The question was at which biaxial strain in the (0001) plane the minimum direct gap of Be3Cd3Se5S (P3m1) reached 1.75 eV, within 0.03 eV. It was answered with HSE06@PBE calculations in GPAW. The calculations used structures previously relaxed with PBE. Runs were available for -4.5, -3, -1.5 and 0 %, and only for these.

The search began at -1.5 %, which gave 1.61 eV.
Since the result was too low and a single run gave no direction, a second run followed at 0 %. The result was 1.77 eV.
This lay close enough to 1.75 eV, and the search was ended after two runs.